Cd5HgSe6 (Cm): finding the strain along [100] under uniaxial stress that gives a chosen uniaxial stress

At which strain along [100] under uniaxial stress does the uniaxial stress of Cd5HgSe6 (Cm) come to 1.10 GPa, within 0.10 GPa? I answered this with PBEsol calculations in VASP. Runs can be done at -2.4, -1.2, +1.2 and +2.4 % and at no other setting.

I began with a run at -2.4 % and got -1.00 GPa.

The value so far is too low. Since more stretching needs more tensile stress, I moved to -1.2 %, which gave -0.51 GPa.

Drawing a straight line through the last two results, I expected the target near +2.7 %. The closest setting I could use was +2.4 %, which gave 1.04 GPa.

Since this lies within the tolerance, no further runs were needed. The search took three runs in total.

All runs mentioned so far are listed below in the order in which they were run.

\begin{tabular}{lr}
\hline
strain (\%) & uniaxial stress (GPa) \\
\hline
-2.4 & -1.00 \\
-1.2 & -0.51 \\
2.4 & 1.04 \\
\hline
\end{tabular}